Among 12 crystals that contain titanium, which one has a mean nearest-neighbour distance of 2.4032 Å, within 0.0300 Å? To answer this, we calculate the mean nearest-neighbour distance with GFN1-xTB in tblite 0.8.0, one candidate after another.

The mean atomic mass requires no new calculation. The table shows it for every candidate.

```
candidate,mean atomic mass (u)
Ti4VC5 (R-3m),30
TiSi5C6 (P31m),22
Ti7C2N5 (C2/m),31
ZrTiS4 (P-4m2),45
TiSeS (Cm),53
Ti2CN (C2/m),30
TiC (P6_3mc),30
TiSi5N8 (F-43m),21
TiNbMo2S8 (P3m1),49
ZrTi7S8 (P-6m2),43
Ti3CN2 (I4/mmm),31
TiSi2N4 (I-42d),23
```

We draw on earlier results for crystals that contain titanium. In these, a higher mean atomic mass usually comes with a larger mean nearest-neighbour distance. The search is guided accordingly. We begin with TiSi2N4. The result is 1.7614 Å. The result lies below the target. We therefore turn to a crystal with a higher mean atomic mass: TiNbMo2S8, at 49 u. Its value is 2.4272 Å. This is the crystal we were looking for.